At which biaxial strain in the (100) plane would the volume per atom of Sr2TiNbO6 (P4/mmm) come to 12.893 Å³, within 0.020 Å³? We answered this with CHGNet 0.3.0 runs in the chgnet package. Runs were possible only at -0.8, 0, +0.8 and +1.6 %.

The first run, at 0 %, gave 13.019 Å³.

The value was too high. Since stretching a crystal usually gives it more volume, the next run used −0.8 %, which gave 12.896 Å³.

This met the target of 12.893 Å³ within the tolerance after two runs in total.